Calculations with PBE in VASP were made, one candidate at a time, to find which of 12 crystals that contain bromine reached a Debye temperature of 247.7 K, within 7.0 K. The search made use of the mean atomic mass, known for every candidate, as listed in the following table.

```
candidate                   mean atomic mass (u)
Na3LiBr4 (P-43m)                            49.4
CuAgBr2 (P3m1)                              82.8
Na4BrCl3 (I4/mmm)                           34.8
TlBr (rock salt)                           142.1
Na2BrCl (P4/mmm)                            40.3
RbPb2PBr2 (P-6m2)                          115.1
Cu3AgBr4 (P-43m)                            77.3
RbSnBr3 (cubic perovskite)                  88.8
CaCdAsBr (Pmm2)                             76.8
Na4BrF3 (Pm-3m)                             28.6
Na3LiBr2Cl2 (Cmm2)                          38.3
Cs3Br2Cl (P-6m2)                            99.0
```

Earlier results for crystals that contain bromine showed that those with a higher mean atomic mass mostly had a lower Debye temperature, and this guided the choice of candidates. The first candidate was TlBr, whose Debye temperature came out as 101.9 K. As the result lay below the target, Cu3AgBr4 was taken next for its lower mean atomic mass of 77.3 u, and it gave 155.2 K. The result was too low. A candidate with a lower mean atomic mass was therefore chosen, Na4BrCl3 at 34.8 u, and it gave 272.7 K. The last two results, joined by a straight line, pointed to a mean atomic mass of about 43.8 u. The nearest remaining candidate, Na2BrCl with 40.3 u, gave 246.9 K. This crystal met the target within the tolerance, which concluded the search after four runs.